This section searches for the share of Hf replaced by Ta that gives ZrHfS4 (P-3m1) a volume per atom of 20.476 Å³, with a tolerance of 0.080 Å³. All runs use PBE+D3(BJ), as implemented in VASP. Calculations are available only at 0, 25, 50, 75 and 100 %.

A first calculation at 0 % gives 21.643 Å³. With the extreme setting already giving too high a value, only settings in one direction are left to test. Next is 50 %, with a result of 20.829 Å³. A linear estimate from the last two runs places the target near 72 %. The closest setting that can be run is 75 %, and it gives 20.429 Å³. The result lies within the tolerance, so the search stops here.